At which biaxial strain in the (0001) plane does the volume per atom of MoSeS (P-3m1) come to 18.856 Å³, to within 0.050 Å³? This question is addressed through rev-vdW-DF2 calculations carried out in VASP. The runs are restricted to -1.6, -0.8, 0, +0.8 and +1.6 %, and no other settings are available.

The initial run was made at -1.6 % and produced 18.653 Å³. Because stretching a crystal usually gives it more volume, a value that is too low indicates which side of the range to pursue. The run at 0 % was chosen on that basis and yields 19.125 Å³. On a straight-line estimate through the last two results, the target lies at about -0.91 %. The next run was therefore made at -0.8 %, the nearest possible setting, and gave 18.887 Å³. This value agrees with the target of 18.856 Å³ within the tolerance, and the search ends here.